### Picking a crystal by formation energy among crystals of space group Fmmm that contain tungsten

The goal is a formation energy of -0.1075 eV/atom, within 0.0200 eV/atom. There are 10 crystals of space group Fmmm that contain tungsten to choose from, and each is calculated with SevenNet-0 in SevenNet only when needed. The following table gives the mean atomic mass, which is known in advance for all candidates:

| candidate | mean atomic mass (u) |
|---|---|
| TaW2Si6 | 79.68 |
| NbW2Si6 | 69.90 |
| TaW6 | 183.43 |
| Nb2W | 123.22 |
| WMo2 | 125.25 |
| ReWB | 126.95 |
| Re2W | 185.42 |
| W5Mo2 | 158.73 |
| VW2Si6 | 65.24 |
| NbW2 | 153.53 |

For crystals of space group Fmmm that contain tungsten, the mean atomic mass and the formation energy mostly rise together in earlier results, with a higher mean atomic mass going with a higher formation energy. The choice below follows this. First, WMo2 is calculated, giving -0.0219 eV/atom. With the value above the target, Nb2W is chosen for its lower mean atomic mass of 123.22 u. It yields -0.1022 eV/atom. The search among the candidates therefore ends with this crystal, whose result lies within the tolerance.